Matching a wanted volume per atom among crystals that contain hafnium

Among 10 crystals that contain hafnium, we search for one with a volume per atom of 19.21 Å³, within 0.30 Å³, calculating each candidate in turn with PBEsol in VASP.

The following table gives the known mean atomic mass of each candidate.

```
candidate           mean atomic mass (u)
HfTiGe (R3m)                        99.7
HfMoN2O2 (C2/m)                     55.7
Hf4Zn3 (P6/mmm)                    130.0
ZrHfSiGeS2 (P-4m2)                  72.4
ZrHf5CN5 (Cm)                       88.8
HfVCu2O4 (P4/mmm)                   52.6
HfTi3C4 (Pm-3m)                     46.3
HfWGe2O8 (Cmm2)                     53.0
HfGeO4 (P2_12_12)                   52.5
HfTaNi2 (P4/mmm)                   119.2
```

Earlier results for crystals that contain hafnium show that those with a higher mean atomic mass mostly have a larger volume per atom as well. This trend guides the choice of candidates. The search starts with HfMoN2O2. Its volume per atom is 13.64 Å³. To raise the value, we try HfTiGe, with a mean atomic mass of 99.7 u, which is higher. It returns 19.21 Å³. The result meets the target of 19.21 Å³, so this crystal is the answer.